### Setting the density of ScGaO3 (R3c) by adjusting the pressure

At what pressure does ScGaO3 (R3c) get a density of 5.046 g/cm³, within 0.010 g/cm³? Calculations with PBE in Quantum ESPRESSO answer that. Runs were only possible at 0, 2.5, 5, 7.5 and 10 GPa, so the answer is limited to those points.

First try: 0 GPa, which gives 4.932 g/cm³. Given that pressure raises the density and that the result is too low, 2.5 GPa is next. That run returned 5.004 g/cm³.

The last two results, joined by a straight line, hit the target at roughly 4.0 GPa. So next is 5 GPa, giving 5.072 g/cm³. No setting hits the target. The target of 5.046 g/cm³ lies between the results for 2.5 GPa and 5 GPa, two neighbouring settings, but neither is within tolerance. The closest is 5 GPa at 5.072 g/cm³, and a straight line between the two results reaches the target at about 4.0 GPa.

For reference, this table lists every run from the steps above, in order.

<table>
<tr><th>pressure (GPa)</th><th>density (g/cm³)</th></tr>
<tr><td>0</td><td>4.932</td></tr>
<tr><td>2.5</td><td>5.004</td></tr>
<tr><td>5</td><td>5.072</td></tr>
</table>